The question here is what biaxial strain in the (0001) plane brings the band gap of Al2Ga6AsP7 (P3m1) to 0.937 eV, to within 0.010 eV. Calculations with WC in GPAW 26.7.0 answer it. Before these calculations, the structures had been relaxed with r2SCAN. The settings we could run are 0, +0.75, +1.5 and +2.25 %. Nothing in between was computed.

Starting at 0 % gives 1.199 eV. The value from the first run is too high, and that run used the end setting of the range. So the only settings worth trying are on the opposite side. With +1.5 % the result is 1.046 eV. Drawing a straight line through the last two results puts the target near +2.57 %. I ran the nearest setting, +2.25 %, and got 0.938 eV. This one is inside the tolerance, and the search ends with three runs.